Among 16 crystals of three elements, we seek one with a mean nearest-neighbour distance of 2.21 Å within 0.04 Å. The mean nearest-neighbour distance is calculated for one candidate at a time with HSE06 in the unnamed plane-wave code.

The table below lists the previously known mean atomic mass of each candidate.

| candidate | structure | mean atomic mass (u) |
|---|---|---|
| Ni5PdC2 | C2 | 53.0 |
| Ge3Se5O | P1 | 69.9 |
| Ti3SnO8 | Immm | 32.5 |
| AlWS4 | C2/m | 56.5 |
| MgCd2Te3 | Pm | 105.3 |
| GePbP2 | I-42d | 85.4 |
| BaSrO2 | P4/mmm | 64.2 |
| NbVMo2 | P4/mmm | 83.9 |
| Lu2SnTe | I-42d | 149.1 |
| Ni3CuO4 | Fmmm | 38.0 |
| Ca2Ge3O8 | C2/m | 32.8 |
| InNiSn | I4/mmm | 97.4 |
| Ti2GeC | P6_3/mmc | 45.1 |
| TiTa2N | P4/nmm | 105.9 |
| NbAlN2 | P3m1 | 37.0 |
| MgCN2 | R-3m | 16.1 |

Earlier results for crystals of three elements show that those with a higher mean atomic mass mostly also have a larger mean nearest-neighbour distance. This tendency guides the choice of candidates.

1. Calculation of the mean nearest-neighbour distance of Ni3CuO4, the first candidate, gives 1.87 Å.
2. The result being too low, the search proceeds to Ge3Se5O, whose mean atomic mass of 69.9 u is higher. It returns 2.17 Å.

Accordingly, this is the crystal in question, and the search ends here.